**Search over pressure for a chosen band gap of PbTe (rock salt)**

For PbTe (rock salt), the pressure that gives a band gap of 1.01 eV, within 0.02 eV, is sought with r2SCAN calculations in GPAW 26.7.0. Available settings for runs: 0, 1.5, 3 and 6 GPa, and none in between.

Starting at 0 GPa gives 1.04 eV. The first run used the extreme setting and gave a value that is too high, so only settings on one side remain. The next is 1.5 GPa, which gives 0.96 eV. No setting meets the target of 1.01 eV. It lies between the results of the neighbouring settings 0 GPa and 1.5 GPa, but neither is within tolerance. The closest is 0 GPa, at 1.04 eV. A straight line between the two results reaches the target at about 0.6 GPa.